Reaching a target density in Si (diamond) by varying the share of Si replaced by C

Goal: a density of 2.9 g/cm³ for Si (diamond), within 0.1 g/cm³, by choosing the share of Si replaced by C. Method: PBEsol, run in GPAW. Runs are available only at 0, 37.5, 50, 87.5 and 100 %.

At 50 %, the first run yields 3.2 g/cm³.

Too high so far. We cannot yet tell which way to move. The second run, at 87.5 %, yields 3.4 g/cm³.

The last step made things worse. Going to 0 % instead, on the other side, gives 2.3 g/cm³.

Between 0 % and 50 % the value crosses the target. So we choose 37.5 % next, which gives 2.9 g/cm³.

This meets the target within the tolerance. The search took four runs.